## Comparing crystals of space group Immm that contain sulfur against a target volume per atom

Which of 12 crystals of space group Immm that contain sulfur has a volume per atom of 23.50 Å³, within 0.40 Å³? The volume per atom is calculated for one candidate at a time, with MACE-MPA-0 in MACE.

The candidates and their known values of the mean atomic mass are given below.

| candidate | mean atomic mass (u) |
|---|---|
| Mg2ZnS3 | 35.03 |
| NaLiCu2S2 | 36.86 |
| Sc2TeS2 | 56.33 |
| Sr2CuSO2 | 50.47 |
| Mg3SeS2 | 36.00 |
| ZrHfGe2S8 | 55.95 |
| SnPb2Se2S | 120.52 |
| Pb5SeS4 | 124.32 |
| Ge2PbS3 | 74.77 |
| SnPb4S5 | 110.78 |
| BaS2 | 67.15 |
| TaNbV2S8 | 52.69 |

For crystals of space group Immm that contain sulfur, earlier results suggest that the mean atomic mass and the volume per atom tend to rise together. Candidates with a higher mean atomic mass are therefore expected to have a larger volume per atom. Calculating Sc2TeS2 first gives a volume per atom of 25.40 Å³. Too high. A lower mean atomic mass should help, so NaLiCu2S2 (36.86 u) comes next and yields 23.23 Å³. This crystal meets the target within the tolerance, which ends the search after two runs.